We sought, among 13 crystals of space group P2_1/m, a crystal with a minimum direct gap of 3.5 eV to within 0.2 eV. Candidates were calculated one after another with r2SCAN using GPAW.

Values of the formation energy from earlier calculations are collected for all candidates in the following table.

| candidate | formation energy (eV/atom) |
|---|---|
| In6Se7 | -0.6433 |
| Ag3SiP7 | -0.0583 |
| Ag3SnP7 | -0.0848 |
| HfTiO4 | -3.4822 |
| Hf2N2O | -2.3589 |
| NaMoO3F | -2.4012 |
| HfTiS4 | -1.5660 |
| GeSn2N4 | 0.1150 |
| SrSO3 | -2.3404 |
| Sb2Se3 | -0.2446 |
| KClO3 | -0.7673 |
| LaLuO3 | -3.7013 |
| ZrHfSe4 | -1.4772 |

Earlier results establish a tendency within crystals of space group P2_1/m: those with a higher formation energy mostly have a smaller minimum direct gap. The candidates were chosen with this in mind. The first candidate, HfTiS4, gives a minimum direct gap of 0.9 eV. With the value below the target, the search moved to HfTiO4, a crystal with a lower formation energy (-3.4822 eV/atom), which gives 3.4 eV. The result lies within the tolerance, and this crystal is therefore the one sought.